Setting the density of states near the Fermi level of FeNiB2 (Imma) through the choice of biaxial strain in the (001) plane

We seek the biaxial strain in the (001) plane at which the density of states near the Fermi level of FeNiB2 (Imma) reaches 0.53 states/eV per atom within 0.01 states/eV per atom, using calculations with LDA in FLEUR. Prior to these calculations, the structures were relaxed with PBEsol. Computations were restricted to 0, +1.5, +3 and +4.5 %.

We start at 0 %, which gives 0.48 states/eV per atom.

The value from the first run, made at an extreme setting, is below the target. The search therefore moves to the settings on one side, starting with +3 %, which gives 0.54 states/eV per atom. The target of 0.53 states/eV per atom is thus met within tolerance, after two runs.